Among 8 crystals that contain titanium, the search looks for one with a density of 6.345 g/cm³, within 0.090 g/cm³. Each candidate is calculated separately with MACE-MPA-0 in MACE 0.3.16. The known mean atomic mass of the candidates is as follows.

| candidate | structure | mean atomic mass (u) |
|---|---|---|
| TiAlNi6 | P4/mmm | 53.38 |
| KCeTiO4 | P4/nmm | 41.58 |
| ZrTiMoC | P6_3mc | 61.76 |
| La2ScTiO6 | P4/mmm | 46.66 |
| TiSi2SnC2 | Imm2 | 41.13 |
| NaSrLaTi4PbO12 | P-42m | 42.01 |
| HfTi3Si3Ge | Pm | 59.87 |
| BaCa2Ti3O9 | Cmmm | 33.67 |

In crystals that contain titanium, the density is mostly higher when the mean atomic mass is higher, as earlier results show. The search uses this trend to pick candidates. First calculated is TiSi2SnC2. Its density comes out as 4.576 g/cm³. With the value too low, HfTi3Si3Ge follows, with a higher mean atomic mass of 59.87 u. It yields 6.341 g/cm³. The value meets the target 6.345 g/cm³ within the tolerance, so this crystal is the result of the search.